**Setting the band gap of SnPb2I6 (P-3m1) by variation of biaxial strain in the (0001) plane**

Task: find the biaxial strain in the (0001) plane at which SnPb2I6 (P-3m1) has a band gap of 1.753 eV (tolerance 0.008 eV). Calculations are run with rVV10 in Quantum ESPRESSO. The available settings are limited to -1.5, 0, +1.5 and +3 %.

Starting at 0 %, a value of 1.780 eV is found. Result too high. A second setting, -1.5 %, is tested to fix the direction. It gives 1.810 eV. A straight line through the last two runs reaches the target at about +1.4 %. The nearest available setting, +1.5 %, gives 1.758 eV. The result lies within the tolerance of the target, so the search was ended after three runs.

All runs described above are listed below in the order in which they were carried out.

| strain (%) | band gap (eV) |
|---|---|
| 0 | 1.780 |
| -1.5 | 1.810 |
| 1.5 | 1.758 |